**Finding the pressure that gives Ba2TaBiO6 (P4/mmm) the wanted lattice parameter c**

The question was at which pressure the lattice parameter c of Ba2TaBiO6 (P4/mmm) comes to 8.673 Å, within 0.010 Å. I answered it by calculations with PET-OMat-S in UPET. Only the settings 0, 2.5, 5 and 7.5 GPa can be run, and no values in between.

At 7.5 GPa, the first calculation gave 8.524 Å. With the result too low, I relied on the fact that pressure usually shortens the lattice parameters. That points towards 2.5 GPa, which gave 8.637 Å. The last two runs, joined by a straight line, suggest about 0.9 GPa. At 0 GPa, the nearest setting available, the result was 8.704 Å. The search ends without a suitable setting. Between the neighbouring settings 0 GPa and 2.5 GPa, the results enclose 8.673 Å, yet both fall outside the tolerance. The nearest is 0 GPa, at 8.704 Å, and linear interpolation places the target at roughly 1.2 GPa.

The following table summarises each run in turn, from first to last.

\begin{tabular}{lr}
\hline
pressure (GPa) & c (Å) \\
\hline
7.5 & 8.524 \\
2.5 & 8.637 \\
0 & 8.704 \\
\hline
\end{tabular}